At which share of Ga replaced by In does the maximum gap near the Fermi level of AgGaS2 (I-42d) reach 0.858 eV, within 0.005 eV? Calculations with PBEsol in the unnamed code answer this. Calculations are available only at 0, 6.25, 10 and 25 %.

The search begins at 0 %, giving 0.928 eV. The first run used an extreme setting and gave a value that is too high, which leaves settings on one side only. The next is 10 %, giving 0.849 eV. The target lies between the results at 0 % and 10 %, so the next run is at 6.25 %, between them. It gives 0.875 eV. No setting meets the tolerance. The target 0.858 eV lies between the results for 6.25 % and 10 %, but neither is close enough. The nearest is 10 %, with 0.849 eV. Linear interpolation reaches the target at about 8.7 %.